Using GPAW 26.7.0 at the LDA level, I search 9 crystals that contain tin for a band gap of 3.00 eV, with a tolerance of 0.10 eV, calculating one candidate at a time.

The table gives the formation energy of every candidate, as obtained in earlier calculations.

\begin{tabular}{lrr}
\hline
candidate & structure & formation energy (eV/atom) \\
\hline
MgSn2O4 & Imma & -2.05 \\
ScTaSn2O6 & P4/mmm & -2.56 \\
In2AgSn & Cmmm & 0.08 \\
CoCuAuSn & P3m1 & 0.15 \\
TiSnO4 & I-4m2 & -2.64 \\
PbSnS2 & R-3m & -0.57 \\
ZnSnO3 & R3c & -1.88 \\
InAuSn & Cm & -0.24 \\
Ba2Si2SnO8 & P4bm & -2.92 \\
\hline
\end{tabular}

Earlier results for crystals that contain tin show that those with a higher formation energy mostly have a smaller band gap. I use this trend to guide the choice of the next candidate. I begin with InAuSn and find a band gap of 0.00 eV. The result falls short of the target. I therefore choose Ba2Si2SnO8, whose formation energy is lower at -2.92 eV/atom, and obtain 2.98 eV. The value agrees with 3.00 eV within the tolerance, so this crystal is the answer to the search.